Target: a volume per atom of 12.205 Å³ ± 0.030 Å³ for Ge3N4 (P6_3/m). Setting varied: biaxial strain in the (0001) plane. Method: WC in SIESTA 5.4.2. Runs are available only at -3.6, -2.4, -1.2 and 0 %.

Run 1 at 0 %: 12.656 Å³. Because stretching a crystal usually gives it more volume, a value that is too high calls for a move toward -1.2 %. That run gives 12.430 Å³. The last two results, joined by a straight line, point to about -2.4 %. We run the nearest available setting, -2.4 %, and obtain 12.206 Å³. The result matches the target of 12.205 Å³ within the tolerance, so the search stops after three runs.